### Finding a crystal of the right density among crystals that contain carbon

The question is which of 12 crystals that contain carbon has a density of 9.06 g/cm³ to within 0.30 g/cm³. The density is obtained candidate by candidate from PET-OMat-S calculations in UPET.

The mean atomic mass is already known for every candidate and is listed below:

| candidate | structure | mean atomic mass (u) |
|---|---|---|
| Si6PbC | P1 | 48.5 |
| Ti2SiC | R-3m | 34.0 |
| Hf3C2N | Immm | 95.6 |
| Ti4MoC5 | R-3m | 34.7 |
| Zr2HfCN2 | Immm | 66.8 |
| Ti3VWC5 | R3m | 43.8 |
| MoCS | Cmc2_1 | 46.7 |
| Nb4CN | P2_1/m | 66.3 |
| ZrTaNbVC4 | R3m | 58.0 |
| Hf4Sn2CN | P-3m1 | 122.2 |
| ZrSiC2 | P6_3mc | 35.8 |
| Co4AsC2Cl | P-6m2 | 46.3 |

Within crystals that contain carbon, those with a higher mean atomic mass have in earlier results mostly shown a higher density, so the mean atomic mass serves as a guide when choosing among the candidates. The first candidate is Ti3VWC5, whose density comes out at 7.28 g/cm³. Since the result is below the target, we turn to a crystal with a higher mean atomic mass, namely ZrTaNbVC4 (58.0 u). It gives 8.65 g/cm³. A straight line through the last two results puts the target at a mean atomic mass of about 62.2 u. Of the candidates left, Nb4CN comes nearest with 66.3 u, and it gives 7.78 g/cm³. The result for Nb4CN does not follow the expected trend and lies further from the target. So the mean atomic mass is not all that counts, and the search goes on. Since the result is below the target, we turn to a crystal with a higher mean atomic mass, namely Zr2HfCN2 (66.8 u). It gives 9.02 g/cm³. That is the answer: Zr2HfCN2, with a value of 9.02 g/cm³, meets the target of 9.06 g/cm³, found after four runs.